The question here is at which biaxial strain in the (0001) plane the volume per atom of NbWMo2Se8 (P3m1) comes within 0.1 Å³ of 18.7 Å³. I answered it with GFN1-xTB calculations in tblite. My runs can be set up at -3, -2, -1 and 0 % and nowhere else.

I started at 0 %, which gives 19.0 Å³. So far the value is too high. Since stretching a crystal usually gives it more volume, I moved to -1 %, which gives 18.7 Å³. That result lies close enough to the target of 18.7 Å³, and the search stops after two runs.